The aim is to find the share of Hf replaced by In that gives HfSe2 (CdI2 type) a lattice parameter a of 3.7592 Å, within 0.0020 Å. This is worked out with a series of calculations using r2SCAN+rVV10 in the unnamed plane-wave code. Only 0, 5.56, 11.11 and 25 % are available as settings for the runs.

The first run, at 11.11 %, gives 3.7668 Å. The value is above the target, and it is not yet clear which way the setting should change. At 25 % the result is 3.7867 Å. A linear estimate from the last two runs points to about 5.8 %. The nearest setting we can use is 5.56 %, and it gives 3.7585 Å. This meets the target of 3.7592 Å within the tolerance, so no further runs are needed. In all, the search took three runs.

The table below lists every run described above, in the order in which they were made.

```
share replaced (%),a (Å)
11.11,3.7668
25,3.7867
5.56,3.7585
```